For Co4CuRu (C2/m), the task is to tune the strain along [100] under uniaxial stress until the transverse strain is -0.28 %, within 0.05 %. Each setting is calculated with PBE in VASP. The setup allows runs at -2.4, -1.2, +1.2 and +2.4 % only, and nothing in between.

A first run at -1.2 % yields 0.27 %. Our current value was too high. Physics helps here: a crystal that is stretched in one direction usually shrinks across it. That fixes the side of the next setting, +2.4 %, and the run there gave -0.51 %.

Drawing a straight line through the last two results puts the target at roughly +1.3 %. The next run was therefore at +1.2 %, the nearest available setting, and gives -0.26 %. The value is within the tolerance, and we stopped the search at this point, after three runs in total.